The question considered here is at which pressure the lattice parameter a of HfBrN (Pmmn) reaches 3.532 Å, to within 0.003 Å. It is answered by calculations with PBE+D3(BJ) in VASP 6.6.1. Calculations can be performed only at the following settings: 0, 2, 4, 6 and 8 GPa.

Starting at 0 GPa, one obtains 3.553 Å. At this stage the result is too high. It is known that pressure usually shortens the lattice parameters, and the search therefore moves to 4 GPa, where the value is 3.517 Å. A linear estimate from the last two results places the target near 2.3 GPa. The run is therefore made at 2 GPa, the closest setting available, and yields 3.534 Å. The result is thus close enough to the target, and the search is complete after three runs.